The biaxial strain in its plane is to be found at which Hf3SnSe2S6 (single layer) has a work function of 6.341 eV, within 0.010 eV. Calculations are done with PBE in the unnamed plane-wave code. Runs can be performed at the following settings only: 0, +0.75, +1.5 and +3 %.

A first run at +3 % gives 6.483 eV. An extreme setting was used first and produced a result above the target. Only one side of the range is left to search. +1.5 % gave 6.388 eV. A straight line through the last two runs reaches the target at about +0.76 %. The nearest available setting, +0.75 %, gives 6.334 eV. The target is reached within the tolerance, and the search is stopped.